From a set of 10 crystals that contain nitrogen, a crystal with a band gap of 5.1 eV is sought, with a tolerance of 0.2 eV. The band gap is computed for one candidate at a time using HSE06 in VASP. The atomic positions and cell parameters were fixed at the result of a preceding relaxation with r2SCAN. The table below gives the known mean atomic mass of every candidate.

| candidate | structure | mean atomic mass (u) |
|---|---|---|
| Sc3Al2N5 | C2/m | 25.89 |
| HfMoN2 | P-3m1 | 75.61 |
| AlGaInN3 | P3m1 | 42.26 |
| Al3P2N | P3m1 | 26.15 |
| ScBN2 | P3m1 | 20.95 |
| CaSiN2 | I-42d | 24.04 |
| YScC3N6 | Cm | 23.09 |
| In3P2N | P3m1 | 70.07 |
| MgSiN2 | I-42d | 20.10 |
| Mg2PN3 | Cmc2_1 | 20.27 |

The selection of candidates is guided by earlier results for crystals that contain nitrogen, in which a higher mean atomic mass mostly goes with a smaller band gap. For Sc3Al2N5, the first crystal considered, the calculation gives 1.8 eV. Being below the target, this result points to a crystal with a lower mean atomic mass. Mg2PN3, whose mean atomic mass is 20.27 u, gives 5.1 eV. This crystal meets the criterion, and no further candidates need to be examined.